The task: find the biaxial strain in the (0001) plane at which ZnO (wurtzite) has a density of 5.69 g/cm³, give or take 0.01 g/cm³. Each trial is a PBEsol calculation run in ABINIT. The available settings are limited to -1, 0, +1 and +2 %.

Our first try is at -1 %, and it comes out at 5.80 g/cm³. So far the result is too high. Here it helps that stretching a crystal usually lowers its density. Following that, we move to 0 %, which gives 5.74 g/cm³. From the last two results, a straight line suggests about +0.8 %. So we try +1 %, the nearest available setting. The result is 5.69 g/cm³. That is close enough to the target of 5.69 g/cm³, and we can stop.